The task is to find, among 14 crystals of space group P3m1, one with a Debye temperature of 390.3 K, to within 40.0 K. Each candidate is calculated separately with r2SCAN in the unnamed code. Previous calculations provide the volume per atom of each candidate. They are listed in the table below.

| candidate | volume per atom (Å³) |
|---|---|
| AlIn3As3N | 23.58 |
| TiNbSi | 17.35 |
| AlCuAg | 14.76 |
| GaIn2N3 | 14.17 |
| GeSnPb4 | 37.53 |
| Cd3TeSeS | 29.65 |
| Hg3TeSeS | 30.23 |
| Si7GeC8 | 10.52 |
| ZrCdN2 | 13.90 |
| SiC7 | 6.81 |
| TaWGe | 17.29 |
| AgGaS2 | 18.88 |
| ScIn3N4 | 15.27 |
| Zn3TeSeS | 23.52 |

Earlier data on crystals of space group P3m1 show a tendency that helps here. Those with a larger volume per atom mostly have a lower Debye temperature, and the next candidate is chosen accordingly.

The search starts with TaWGe, which gives 281.7 K. That is too low, so the next candidate has a smaller volume per atom: ScIn3N4, with 15.27 Å³. It gives 402.3 K. This crystal meets the target of 390.3 K, and the search stops after two runs.